PBEsol calculations in the unnamed code are run one candidate at a time to find which of 14 films that contain lutetium has a work function of 2.882 eV, within 0.050 eV. For the candidates, earlier calculations provide the mean nearest-neighbour distance listed here.

\begin{tabular}{lrrr}
\hline
candidate & crystal structure & film & mean nearest-neighbour distance (Å) \\
\hline
LuS(10-10) & NiAs type & 9.4 Å & 2.6475 \\
La3Lu2Pt10Si5Ge5(010) & – & 11 Å, Lu at the surface & 2.5585 \\
La2Lu3(0001) & – & 13 Å, La at the surface & 3.3809 \\
LuYS2(001) & – & 11 Å, Y at the surface & 2.6705 \\
LuZrS2(001) & – & 11 Å, Zr at the surface & 2.5990 \\
Lu3InN4(010) & C2/m & 5.0 Å & 2.1853 \\
LaLu(11-20) & WC type & 10.6 Å & 3.4006 \\
LuC2(100) & I4/mmm & 7.0 Å & 1.6638 \\
LuScS2(001) & – & 11 Å, Sc at the surface & 2.5741 \\
Lu2Hf3B10(11-20) & – & 8 Å, Lu at the surface & 1.9772 \\
Lu4Zn2CuIr(10-10) & R-3m & 6.9 Å & 2.7868 \\
Lu3Y2(0001) & – & 13 Å, Y at the surface & 3.3537 \\
Lu2AlGaB8(010) & Amm2 & 9.2 Å & 1.9527 \\
La2Lu3Sc(11-20) & – & 11 Å, Sc at the surface & 3.3384 \\
\hline
\end{tabular}

For films that contain lutetium, earlier results indicate that the work function is mostly smaller where the mean nearest-neighbour distance is larger, which informs the choice of candidate.

1. First, LuZrS2(001) is calculated, giving 3.254 eV.
2. Too high. Next comes Lu4Zn2CuIr(10-10), whose mean nearest-neighbour distance is larger at 2.7868 Å, and it gives 3.407 eV.
3. The result for Lu4Zn2CuIr(10-10) moved away from the target, against the rule of thumb, so mean nearest-neighbour distance is not all that counts. The search goes on. La2Lu3(0001) follows, as its mean nearest-neighbour distance of 3.3809 Å is larger and the last result was too high. The result is 3.227 eV.
4. Since the result is too high, LaLu(11-20) is chosen for its larger mean nearest-neighbour distance (3.4006 Å). It gives 2.916 eV.

With the target of 2.882 eV met within the tolerance, this crystal is the one that was looked for.